Screening crystals that contain nitrogen for a chosen minimum direct gap

The target is a minimum direct gap of 1.522 eV, within 0.090 eV. The candidates are 9 crystals that contain nitrogen. Each run uses PBE in CP2K on one candidate. The table shows the formation energy for each candidate. These values were obtained in earlier calculations.

| candidate | formation energy (eV/atom) |
|---|---|
| YAlIn2N4 (Pm) | −0.602 |
| YInN2 (I4_1/amd) | −0.738 |
| GaAlN2 (I4_1/amd) | −0.611 |
| AlB2N3 (Imm2) | −1.076 |
| GaInN2 (I-42d) | −0.178 |
| YSc2InN4 (R3m) | −1.273 |
| ZrHfW2N4O4 (Cm) | −1.774 |
| AlN (rock salt) | −1.288 |
| Sc2Ga3InN6 (P3m1) | −0.580 |

For crystals that contain nitrogen, earlier results link formation energy and minimum direct gap. A higher value of one mostly comes with a lower value of the other. The choice of candidates follows this. A first calculation for Sc2Ga3InN6 yields a minimum direct gap of 0.901 eV. This is below the target. The next crystal is YInN2, whose formation energy of −0.738 eV/atom is lower. It gives 1.252 eV. The target is higher than this. A lower formation energy is needed. YSc2InN4, with −1.273 eV/atom, yields 1.570 eV. The tolerance is met. The search ends after three runs.